### Finding the strain along [001] under uniaxial stress at which NaHO (P2_1/m) reaches a target minimum direct gap

We look for the strain along [001] under uniaxial stress that brings the minimum direct gap of NaHO (P2_1/m) to 5.952 eV (tolerance 0.006 eV), calculating with G0W0@PBE in VASP. Relaxation of the structures was done separately, with PBEsol. Only a fixed set of settings can be run here: -2.4, -1.2, 0, +1.2 and +2.4 %.

The search begins at 0 %, with a result of 5.916 eV. That falls short of the target. A second run at -1.2 % should show the direction, and it gives 5.950 eV. That is within the tolerance, so the search stops here.